At which thickness of a film with (10-10) faces does the maximum atomic spin moment of MnPtTe2 (P-3m1) reach 4.278 μB, within 0.009 μB? We answer this with PBE calculations in VASP 6.6.1. Calculations exist for 3.7, 7.4, 11.1 and 14.8 Å and for no other settings.

We start at 14.8 Å. The result is 4.106 μB. The first run used an end setting and gave a value that was too low. Only settings on one side remain. The next is 7.4 Å, which gives 4.214 μB. The value moved toward the target but stopped short. At 3.7 Å, further on, it is 4.277 μB. That is close enough to 4.278 μB. The search stops after three runs.